The task is to find the pressure at which CrMo3N4 (P-3m1) has a lattice parameter b of 2.7867 Å. A deviation of 0.0020 Å is allowed. Each run is a calculation with PBEsol, done in the unnamed plane-wave code. The allowed settings are 0, 5, 10 and 15 GPa. We cannot run a calculation at any other setting.

First, a run at 0 GPa. This gives 2.8021 Å. We have a value that is too high. It is known that pressure usually shortens the lattice parameters. This points to 10 GPa as the next setting. That run gives 2.7731 Å. A straight line through the last two runs reaches the target at about 5.3 GPa. The nearest setting available is 5 GPa. It gives 2.7868 Å. The result lies within the tolerance. We are done after three runs.

The table below lists all runs described above, in the order in which they were made.

```
pressure (GPa),b (Å)
0,2.8021
10,2.7731
5,2.7868
```